**NbMo2 (CdI2 type): adjusting thickness of a film with (0001) faces to reach a given mean nearest-neighbour distance**

The question is which thickness of a film with (0001) faces gives NbMo2 (CdI2 type) a mean nearest-neighbour distance of 2.6042 Å, allowing a deviation of 0.0050 Å. I answer it with UPET, at the PET-OMAD-S level. For this question I am restricted to runs at 5.6, 8.4, 11.2 and 14 Å.

I start at 5.6 Å and obtain 2.5463 Å. I began at an extreme setting, and the value came out too low. That leaves the settings on a single side, and of these I take 11.2 Å next. The result is 2.6319 Å. With the target enclosed by the runs at 5.6 Å and 11.2 Å, I take 8.4 Å from the interval between them and obtain 2.6012 Å. With this value inside the tolerance, the search is complete after three runs.